**Finding the biaxial strain in the (0001) plane at which SiSnC2 (P3m1) reaches a target minimum direct gap**

For SiSnC2 (P3m1), which biaxial strain in the (0001) plane brings the minimum direct gap to 2.111 eV, within 0.010 eV? We calculate it with PBE, using Elk 10.4.9. Before these calculations, the structures had been relaxed with PBEsol. The available runs are at -2.25, -1.5, -0.75 and 0 % only.

The first run, at 0 %, gives 2.325 eV. The first run used an end of the available range and gave a value above the target. Only settings on one side remain, so -1.5 % is run next. It gives 2.208 eV.

A linear estimate through the last two runs points to about -2.74 %. We run the nearest setting, -2.25 %, and obtain 2.118 eV. That is inside the tolerance. No further runs are needed.